We searched among 13 crystals of four elements for one with an elastic constant C33 of 265.0 GPa, within 10.0 GPa, calculating the elastic constant C33 with MACE-MPA-0 in MACE for one candidate at a time.

Values of the mean nearest-neighbour distance for all candidates are available from earlier calculations and are listed below.

```
candidate   structure  mean nearest-neighbour distance (Å)
MgZn4SeS4         R3m                                2.391
Mn2NiPdSb2        R3m                                2.581
GaInAg2O4       P-6m2                                2.113
La2TiCoS6      P4/mmm                                2.464
Sc2PtSnO6       P-6m2                                2.108
Ga2InB2Sb5        R3m                                2.469
K2Na2Br2O      I4/mmm                                2.512
KMg4As2P       P4/mmm                                2.766
CaCu2SnSe4      I-42m                                2.534
MgAg2SiSe4        I-4                                2.442
LaTiSeO2       P4/mmm                                2.275
La2AlNiO6      P4/mmm                                2.070
Nd2TiAlO6      P4/mmm                                2.061
```

Earlier results for crystals of four elements show that those with a larger mean nearest-neighbour distance mostly have a lower elastic constant C33, and this trend guided the choice among the candidates. We began with Nd2TiAlO6, for which the calculation yields 292.8 GPa. As the value lies above the target, the search continued with Sc2PtSnO6, which has a larger mean nearest-neighbour distance of 2.108 Å and gives 174.3 GPa. A straight line through the last two results puts the target at a mean nearest-neighbour distance of about 2.072 Å. Of those left, La2AlNiO6 comes nearest (2.070 Å), and it gives 270.4 GPa. With agreement within the tolerance, this crystal is the one sought, found after three runs.